**Screening crystals of space group Imm2 for a given minimum direct gap**

Among 12 crystals of space group Imm2, which has a minimum direct gap of 0.46 eV, within 0.10 eV? To find out, we calculated the minimum direct gap of one candidate at a time with PBEsol in Quantum ESPRESSO. The following table lists the mean nearest-neighbour distance of each candidate, taken from earlier calculations.

\begin{tabular}{lr}
\hline
candidate & mean nearest-neighbour distance (Å) \\
\hline
Sn2Pb4Sb2O13 & 2.081 \\
Si9Ge & 2.354 \\
Cd2HgS3 & 2.529 \\
Al3AsP2 & 2.380 \\
Ga2S3 & 2.249 \\
BaSi6N8 & 1.789 \\
AlGaInAs3 & 2.491 \\
Al2In3Sb5 & 2.710 \\
Al2GaP3 & 2.362 \\
Al2GaN3 & 1.901 \\
Ti2SiGeO8 & 1.839 \\
Al2GaAs3 & 2.457 \\
\hline
\end{tabular}

Among crystals of space group Imm2, a larger mean nearest-neighbour distance mostly goes with a smaller minimum direct gap, according to earlier results. This guides which candidate to try next.

We started with Si9Ge, which gives 0.65 eV.

Since the result is too high, we moved to a larger mean nearest-neighbour distance and calculated Al3AsP2 (2.380 Å), obtaining 1.44 eV.

Here the rule of thumb does not hold: Al3AsP2 moves the result away from the target. Other factors besides the mean nearest-neighbour distance evidently matter, and the search continues. Since the result is too high, we moved to a larger mean nearest-neighbour distance and calculated Al2In3Sb5 (2.710 Å), obtaining 0.31 eV.

Too low a value calls for a smaller mean nearest-neighbour distance. The next candidate is Cd2HgS3, at 2.529 Å, and it gives 0.41 eV.

This crystal satisfies the target of 0.46 eV, which ends the search.